Adjusting shear strain between [100] and [001] to reach a target mean nearest-neighbour distance for MgZn2Te3 (P-4m2)

This search looks for the shear strain between [100] and [001] at which the mean nearest-neighbour distance of MgZn2Te3 (P-4m2) equals 2.676 Å within 0.001 Å. Each run is a PET-MAD-S 1.6 calculation in UPET. In this workflow I am limited to the settings 0, +2.25, +4.5 and +6.75 %.

At 0 %, the first calculation yields 2.687 Å. Because the first run, at the end of the range, gave a value that was too high, I could only move in one direction. I chose +4.5 % and obtained 2.672 Å. The straight line through the last two results crosses the target at about +3.3 %. At the nearest setting, +2.25 %, I get 2.679 Å. Neither +2.25 % nor +4.5 % is close enough, although the target of 2.676 Å lies between their results and no setting sits between them. The better of the two is +2.25 % at 2.679 Å. Drawing a straight line between the two results, I estimate about +3.2 %.